Finding the biaxial strain in the (0001) plane at which ScGa2InO6 (R3) reaches a given band gap

I looked for the biaxial strain in the (0001) plane at which the band gap of ScGa2InO6 (R3) comes to 4.463 eV, within 0.020 eV, using HSEsol in VASP. The geometries come from a prior relaxation with PBEsol. The available settings for runs are -1.5, -0.75, 0, +0.75 and +1.5 %, and no others.

I started at +0.75 %, which gives 4.352 eV.

The value is too low. With only one run the direction is unknown, so I tried -0.75 %, which gives 4.559 eV.

The linear estimate from the last two runs is about -0.05 %. The closest setting available is 0 %, giving 4.469 eV.

This meets the target of 4.463 eV within the tolerance, and the search stops after three runs.